To find out which pressure gives HfSi3C4 (P3m1) a lattice parameter c of 10.528 Å, within 0.005 Å, we carry out a series of PBEsol calculations in VASP. Calculations are available only at the following settings: 0, 1.5, 3 and 6 GPa.

The first run, at 0 GPa, gives 10.577 Å. The value so far is too high. Since pressure usually shortens the lattice parameters, the next setting to try is 3 GPa, which gives 10.528 Å. This is close enough to 10.528 Å to end the search, which took two runs in total.